We wish to identify which of 8 point defects in crystals that contain niobium comes within 0.20 eV of a defect formation energy of 5.11 eV. Each candidate is calculated separately in the unnamed plane-wave code with r2SCAN+SOC.

Before we begin, it is helpful to see the maximum shift of a host atom of each candidate. The values in the table come from earlier calculations.

```
candidate   crystal structure                                       defect  max. shift of a host atom (Å)
Nb5Ge3B              P6_3/mcm  Nb vacancy (17-fold site), cell of 35 atoms                          0.314
TaNb4Mo5               P4/mmm          Nb-on-Ta antisite, cell of 40 atoms                          0.008
Sr3NbAl2O9              P-3m1          Nb-on-Al antisite, cell of 45 atoms                          0.129
Nb3Ru                  P4/mmm                 Ru vacancy, cell of 31 atoms                          0.051
NbWSi2C4                 P3m1                  W vacancy, cell of 31 atoms                          0.145
Zr3NbC2N2                R-3m          Zr-on-Nb antisite, cell of 32 atoms                          0.038
Nb10Si6C                P-31m            Nb interstitial, cell of 35 atoms                          0.281
TaNbC2                   R-3m             H interstitial, cell of 29 atoms                          0.173
```

It helps to know a trend seen in earlier results for point defects in crystals that contain niobium: a larger maximum shift of a host atom usually comes with a higher defect formation energy. We rely on this trend when picking candidates. To begin with, we calculate the W vacancy in NbWSi2C4 and find a defect formation energy of 1.95 eV. The result lies below the target. We therefore turn to the Nb interstitial in Nb10Si6C, which has a larger maximum shift of a host atom of 0.281 Å, and obtain 5.21 eV. Its value matches the target of 5.11 eV within the tolerance, so this crystal is the one we sought.